**Which of the films with (0001) faces that contain oxygen has the ionisation energy we are after?**

In this exercise, we search 11 films with (0001) faces that contain oxygen for one with an ionisation energy of 8.47 eV, to within 0.20 eV. Each candidate is calculated separately with PBE in GPAW.

We start from the mean nearest-neighbour distance of each candidate, which earlier calculations provide. The values are collected below.

```
candidate,crystal structure,film,mean nearest-neighbour distance (Å)
SiO2(0001),P3_221,7.4 Å,1.60
ZnSnO3(0001),R-3,9.5 Å,2.00
Ge5Se4O6(0001),–,"10 Å, Se at the surface",1.94
Cu3AgO2(0001),–,"12 Å, O at the surface",1.93
Al2O3(0001),R-3c,8.7 Å,1.81
GeO2(0001),P3_121,9.6 Å,1.77
K2O(0001),P-3,4.5 Å,2.63
Y2O3(0001),R-3c,10.1 Å,2.17
Si2SeO3(0001),–,"7 Å, Se at the surface",1.71
SnO2(0001),P3_221,6.4 Å,2.00
Rh2O3(0001),R-3c,7.0 Å,1.99
```

To choose the next candidate, we use a trend seen in earlier results for films with (0001) faces that contain oxygen: those with a larger mean nearest-neighbour distance mostly have a lower ionisation energy.

First we calculate ZnSnO3(0001) and obtain 6.86 eV. We need a higher result, which points to a smaller mean nearest-neighbour distance. GeO2(0001), with 1.77 Å, gives 8.25 eV. Drawing a straight line through the last two points, we expect the target at a mean nearest-neighbour distance of about 1.73 Å. We pick Si2SeO3(0001), whose mean nearest-neighbour distance of 1.71 Å is nearest, and get 6.41 eV. The result for Si2SeO3(0001) is further off, although the rule of thumb said otherwise. This shows that the mean nearest-neighbour distance does not tell the whole story. We go on. We need a higher result, which points to a smaller mean nearest-neighbour distance. SiO2(0001), with 1.60 Å, gives 8.43 eV. This lies within the tolerance of the target, so we have found our crystal.